At which share of Eu replaced by Lu does the lattice parameter c of Eu2CdHg (Heusler) reach 7.56 Å, within 0.03 Å? This is answered with MACE-MPA-0 calculations in MACE 0.3.16. The accessible settings are limited to 0, 25, 50, 75 and 100 %, and no intermediate values can be run.

The search starts at 0 %, which gives 7.88 Å. With the first run at the end of the available range and its result too high, all remaining candidates lie on one side. 25 % is tried next and gives 7.74 Å. The last two runs, joined by a straight line, put the target near 57 %. 50 % is the closest available setting and gives 7.56 Å. The search is complete, since this value is within the tolerance.